## A target volume per atom among crystals of space group Cmmm

Among 15 crystals of space group Cmmm, one with a volume per atom of 10.29 Å³, within 0.40 Å³, is sought. Candidates are calculated one at a time with GFN1-xTB in tblite.

Already available for each candidate is its mean atomic mass, as follows.

| candidate | mean atomic mass (u) |
|---|---|
| V4C3 | 34.3 |
| Ti8CN7 | 30.8 |
| TiMoS4 | 45.3 |
| Ti3CN2 | 30.6 |
| Ti2CN | 30.4 |
| NbW7 | 172.5 |
| TiNbS4 | 44.8 |
| TiW7 | 166.8 |
| TiNbPd14 | 101.9 |
| Ga4As3N | 64.7 |
| TaNbW2S8 | 74.8 |
| ScTi3N4 | 30.6 |
| ScTi3C4 | 29.6 |
| IrRu3O8 | 52.0 |
| V4C3O | 32.0 |

Earlier results for crystals of space group Cmmm show that those with a higher mean atomic mass mostly have a larger volume per atom, and this guides the choice.

1. First up is TaNbW2S8, with a result of 18.89 Å³.
2. That is too high, so a crystal with a lower mean atomic mass comes next: ScTi3C4, with 29.6 u. It gives 10.03 Å³.

Its result matches the target of 10.29 Å³ within the tolerance, and the search stops after two runs.